# Selecting among crystals of space group P4/nmm that contain nitrogen by Debye temperature

The candidates are 13 crystals of space group P4/nmm that contain nitrogen, and the target is a Debye temperature of 559 K, within 10 K. Calculations with PET-MAD-S 1.6 in UPET 0.3.1 treat them one at a time. The following table collects the volume per atom of each candidate from earlier calculations.

| candidate | volume per atom (Å³) |
|---|---|
| YInN2 | 13.69 |
| ThNCl | 19.53 |
| ScInN2 | 11.94 |
| ThBrN | 21.82 |
| TaNbN | 13.03 |
| ZrHfN2 | 11.89 |
| SrZnNF | 14.25 |
| CaPdBN | 13.43 |
| TiInN2 | 11.20 |
| HfTiN2 | 10.75 |
| TiWN | 11.96 |
| ZrWN | 14.16 |
| RuWN | 11.48 |

For crystals of space group P4/nmm that contain nitrogen, earlier results link a larger volume per atom with a lower Debye temperature in most cases, which indicates where to look next. The search opens with RuWN, at 427 K. A value that is too low calls for a smaller volume per atom, so HfTiN2, whose volume per atom is 10.75 Å³, is calculated next, giving 563 K. With this result the crystal sought is found, and no further candidates are examined.